# Finding the strain along [001] under uniaxial stress that gives V3Pt (Pm-3n) a chosen density

At what strain along [001] under uniaxial stress does V3Pt (Pm-3n) reach a density of 10.22 g/cm³, to within 0.01 g/cm³? Calculations with PBE in VASP answer this. Any answer must be taken from the settings that can actually be run, which are 0, +1, +2 and +3 %.

A first calculation at +2 % yields 10.27 g/cm³. As stretching a crystal usually lowers its density, and the result so far is too high, +3 % is tried next. It yields 10.21 g/cm³. The result lies within the tolerance, which ends the search after two runs.